**The effective electron mass of crystals of space group I-4m2: selection of a crystal with the wanted value**

Among 9 crystals of space group I-4m2, one with an effective electron mass of 0.4 mₑ within 0.1 mₑ is searched for. Each candidate is calculated in turn with PBEsol using SIESTA. All structures had been relaxed with PBE before the values were calculated.

Earlier calculations give the following values of minimum direct gap for the candidates.

| candidate | minimum direct gap (eV) |
|---|---|
| TaAlSi2O8 | 4.0 |
| TaInSi2O8 | 3.7 |
| YScAl2Ga4N8 | 2.2 |
| Zr2SiSnO8 | 3.3 |
| ScTaSi2O8 | 3.7 |
| Al2Ga3P5 | 1.4 |
| Zn4CdSe5 | 1.0 |
| Ga5As4P | 0.4 |
| Ga3In2P5 | 1.0 |

Earlier results for crystals of space group I-4m2 show that those with a larger minimum direct gap mostly have a larger effective electron mass. This is used to guide the choice of candidates.

An effective electron mass of 0.1 mₑ is obtained for Zn4CdSe5, the first candidate. This is too low, so a crystal with a larger minimum direct gap is taken next: Al2Ga3P5, with 1.4 eV. It gives 0.3 mₑ. This crystal is therefore the one that was sought, and the search ends.